# Tuning the minimum direct gap of Mg2AsP7 (P1) by strain along [001] under uniaxial stress

Target: a minimum direct gap of 0.72 eV for Mg2AsP7 (P1), within 0.01 eV. Calculations with r2SCAN in VASP search over strain along [001] under uniaxial stress. The search is limited to runs at -3, -2, -1 and 0 %.

The first run, at 0 %, gives 0.83 eV. The first run used the extreme setting and gave a value that is too high, so only settings on one side remain. The next is -1 %, which gives 0.80 eV. A linear estimate from the last two runs puts the target near -3.7 %. The closest setting, -3 %, yields 0.72 eV. That is close enough to 0.72 eV, within tolerance, so no further run is made.